The aim is to find the biaxial strain in the (001) plane that gives CdCu2GeSe4 (I-42m) a density of 5.90 g/cm³, within 0.01 g/cm³. This is worked out with a series of calculations using PBEsol in Quantum ESPRESSO. Results can be obtained for -3.6, -2.4, -1.2 and 0 % and nothing in between.

To begin with, a run at 0 % gives 5.76 g/cm³.

Physics gives a clear hint here, since stretching a crystal usually lowers its density. As the value so far is too low, the next step is -2.4 %, which yields 5.86 g/cm³.

A straight line through the last two runs reaches the target at about -3.4 %. The nearest available setting is -3.6 %, which gives 5.92 g/cm³.

No setting hits the target. The target of 5.90 g/cm³ lies between the results for -3.6 % and -2.4 %, two neighbouring settings, yet neither comes within the tolerance. The closest is -3.6 %, at 5.92 g/cm³. A straight line between the two results would reach the target at about -3.2 %.